At what biaxial strain in the (001) plane does the elastic constant C33 of ScAl2GaN4 (P-42m) reach 175.16 GPa, to within 3.00 GPa? We answer this with calculations using PBEsol in Quantum ESPRESSO 7.5. We are restricted to the settings 0, +1.2, +2.4 and +3.6 %, and no other runs can be performed.

A first calculation at 0 % yields 244.22 GPa. With the first setting taken from one end of the range, the value it gives is too high, and so the search can only continue in one direction. Moving on to +1.2 %, we obtain 220.13 GPa. A straight line through the last two runs reaches the target at about +3.4 %. The nearest available setting is +3.6 %, and it gives 176.08 GPa. So +3.6 % is the answer, with a value of 176.08 GPa, reached after three runs.